I looked among 12 crystals of four elements for a density of 2.98 g/cm³, within 0.30 g/cm³. The density was calculated for one candidate after another, with PBEsol in VASP 6.6.1. The table below gives the known mean atomic mass of every candidate.

```
candidate,structure,mean atomic mass (u)
BaCd2AsP,P4mm,93.6
KNaTa2S6,P4/mmm,61.6
InCo3BiS2,R-3m,80.7
MnCoPdPt,Pmmm,103.8
SrSc2TiO6,Imm2,32.1
PtRuSiGe,Pm,99.2
TaNbMoP3,Amm2,77.1
BaSrIn2As2,Pm,100.7
Al6AsP2N3,P3m1,28.4
TaWCN,P31m,97.7
LuZnCuAs2,P3m1,90.7
HfSi2GeO8,Cmm2,36.3
```

I relied on a trend seen in earlier results for crystals of four elements: where the mean atomic mass is higher, the density is mostly higher as well.

A first run for BaCd2AsP gives 5.33 g/cm³. That is too high, so I turned next to a crystal with a lower mean atomic mass: TaNbMoP3, whose mean atomic mass is 77.1 u. It gives 8.51 g/cm³. The result for TaNbMoP3 moved away from the target, against the rule of thumb, so the mean atomic mass is not all that counts. I continue the search. Since the result is too high, the next candidate has a lower mean atomic mass. I chose SrSc2TiO6 (32.1 u), which gives 4.36 g/cm³. Since the result is too high, the next candidate has a lower mean atomic mass. I chose Al6AsP2N3 (28.4 u), which gives 3.09 g/cm³. So this is the crystal that the search was meant to find, reached after four runs.